Calculations with r2SCAN in the unnamed code are used to find at which pressure the lattice parameter a of Ta2Nb3N5 (C2/m) equals 10.428 Å, within 0.007 Å. Calculations are available only at 0, 4, 8, 12 and 16 GPa.

Starting at 4 GPa, the result is 10.385 Å. So far the value is too low. It is known that pressure usually shortens the lattice parameters, and this points to 0 GPa as the next setting. The calculation there gives 10.425 Å. That is close enough to the target of 10.428 Å, and the search stops here.